We search 10 crystals of space group P-62m for a density of 6.8 g/cm³ within 0.3 g/cm³, computing one candidate at a time with PET-OMat-S in UPET.

The mean atomic mass is known for all candidates and appears in the following table.

```json
[
  {"candidate": "GaPt2", "mean atomic mass (u)": 153.29},
  {"candidate": "Cs3NbAl2B3", "mean atomic mass (u)": 64.23},
  {"candidate": "CuPd2Rh3", "mean atomic mass (u)": 97.52},
  {"candidate": "NiMoP", "mean atomic mass (u)": 61.87},
  {"candidate": "CrNiP", "mean atomic mass (u)": 47.22},
  {"candidate": "Rb5AgSe3", "mean atomic mass (u)": 85.79},
  {"candidate": "FeMoGe", "mean atomic mass (u)": 74.81},
  {"candidate": "CrFeNi2P2", "mean atomic mass (u)": 47.86},
  {"candidate": "Ti3W3SiGe2", "mean atomic mass (u)": 96.50},
  {"candidate": "HfMnGe", "mean atomic mass (u)": 102.02}
]
```

Earlier results for crystals of space group P-62m show that a higher mean atomic mass mostly goes with a higher density. We use this to choose the next candidate.

First you compute HfMnGe and get 10.6 g/cm³.

That is too high, so the next candidate has a lower mean atomic mass: FeMoGe, with 74.81 u. It gives 9.1 g/cm³.

The value is too high. Next is NiMoP, whose mean atomic mass of 61.87 u is lower, and the result is 8.3 g/cm³.

The result lies above the target. You move to a lower mean atomic mass and pick CrFeNi2P2 (47.86 u), which yields 7.1 g/cm³.

The value is close enough to 6.8 g/cm³, so this crystal is the answer.